# Screening crystals of space group P3m1 by minimum direct gap

Target: a minimum direct gap of 0.40 eV, within 0.04 eV. Candidates: 10 crystals of space group P3m1. Method: PBEsol+D3(BJ) in Quantum ESPRESSO, one candidate per run. All calculations use structures previously relaxed with PBE+D3(BJ). The mean atomic mass is already known for every candidate:

\begin{tabular}{lr}
\hline
candidate & mean atomic mass (u) \\
\hline
Ga4TeSeS2 & 68.7 \\
In2SeS & 85.2 \\
Al4SeS3 & 35.4 \\
Ga4TeSe2S & 74.6 \\
Al4TeSe2S & 53.2 \\
Ag4I3Cl & 106.0 \\
GaInSeS & 73.9 \\
Ga2In2Se3S & 79.8 \\
In4SeS3 & 79.3 \\
Ga4SeS3 & 56.8 \\
\hline
\end{tabular}

Within crystals of space group P3m1, earlier results indicate that the minimum direct gap is mostly smaller where the mean atomic mass is higher. This guides which candidate comes next.

First calculated is Al4SeS3: 2.28 eV. A higher mean atomic mass should lower the result, so In2SeS (85.2 u) follows and gives 0.38 eV. This crystal fits the target, and no further candidates are needed.